# Screening of crystals that contain cerium for a prescribed elastic constant C11

Sought is the crystal among 8 crystals that contain cerium with an elastic constant C11 of 130 GPa, within 6 GPa. The elastic constant C11 is calculated one candidate at a time with SevenNet-0 in SevenNet 0.13.0.

For each candidate, the volume per atom from previous calculations is shown in the table below.

```
candidate           volume per atom (Å³)
Ce2YScO6 (P3m1)                     14.1
LaCe2O3 (P-3m1)                     16.1
CeCdCuO4 (I4mm)                     12.9
Ce2YO3 (P-3m1)                      15.0
CeLuSn6 (P4/mmm)                    26.2
LaCeCd3Pb3 (P-4m2)                  28.1
Ce2InO2 (I4/mmm)                    21.1
CeZnCuO4 (I4mm)                     12.4
```

Earlier results for crystals that contain cerium show that those with a larger volume per atom mostly have a lower elastic constant C11. This is used to guide the choice of candidates.

For Ce2YO3, the first candidate, the elastic constant C11 comes out as 242 GPa.

Too high. A larger volume per atom is chosen next, that of CeLuSn6 (26.2 Å³), which yields 73 GPa.

A linear estimate from the last two results places the target near a volume per atom of 22.4 Å³. The closest remaining candidate, Ce2InO2 at 21.1 Å³, yields 120 GPa.

Since the value is too low, LaCe2O3 is calculated next for its smaller volume per atom of 16.1 Å³. The result is 203 GPa.

The search is recorded as unsuccessful after four runs. The volume per atom of the wanted crystal should lie between 16.1 Å³ and 21.1 Å³, as inferred from the results and the rule that guided the search. Among the untried candidates, none has a volume per atom in that range. Of the computed crystals, Ce2InO2 came closest, at 120 GPa.